Among 13 crystals of space group P3m1 that contain oxygen, a crystal with a density of 6.4 g/cm³ is sought, within a tolerance of 0.2 g/cm³. Each candidate is calculated in turn, with r2SCAN+rVV10 in the unnamed code.

The candidates and their known values of the mean atomic mass are listed below.

```
candidate	mean atomic mass (u)
MgSiGe2O5	31
PtSO	81
MgZn3O4	36
MgZrGe2O5	38
ZnGe2SnO5	45
MgTiGe2O5	33
MgHfGe2O5	48
LiNiSO	28
ZnCdO2	52
PtSeO	97
GeSnCO	55
Pt4SeS3O4	85
ZrSi3O8	25
```

Earlier results for crystals of space group P3m1 that contain oxygen show that those with a higher mean atomic mass mostly have a higher density. This trend guides the choice of candidates here.

1. The first calculation, for Pt4SeS3O4, yielded 9.8 g/cm³.
2. The value lies above the target. The next calculation was for ZnCdO2, which has a lower mean atomic mass (52 u), and the result was 6.3 g/cm³.

This identifies the crystal in question, and no further candidates were examined.